Among 9 films that contain titanium, we seek one whose work function is 4.3 eV, within 0.1 eV. Calculations with LDA in Quantum ESPRESSO check the candidates one at a time. The mean nearest-neighbour distance of every candidate is already known from earlier calculations. Here they are.

| candidate | crystal structure | film | mean nearest-neighbour distance (Å) |
|---|---|---|---|
| Ti2O3(0001) | R-3c | 4.6 Å | 1.85 |
| TiSi(001) | Pnma | 7.4 Å | 2.42 |
| HfTiN2(110) | P4/mmm | 4.3 Å | 2.08 |
| Hf2Ti7(010) | Amm2 | 6.8 Å | 2.67 |
| TiVSi4(010) | Amm2 | 3.4 Å | 2.42 |
| TiVCo2Si2(010) | P2_1/m | 7.2 Å | 2.27 |
| ZrTi4N5(110) | I4/mmm | 8.5 Å | 2.02 |
| Ti4CuSi3(001) | – | 10 Å, Cu at the surface | 2.42 |
| Ti2CN(11-20) | R-3m | 8.9 Å | 2.03 |

Earlier results for films that contain titanium show a pattern. Those with a larger mean nearest-neighbour distance mostly have a larger work function. This guides the choice of the next candidate. First up is HfTiN2(110), with a work function of 3.0 eV. The result is below the target. We turn to a crystal with a larger mean nearest-neighbour distance: Hf2Ti7(010), at 2.67 Å. Its result is 4.5 eV. That is too high. So the next crystal should have a smaller mean nearest-neighbour distance. We pick TiSi(001), with 2.42 Å. It gives 4.3 eV. So the search has found its crystal. It took three runs.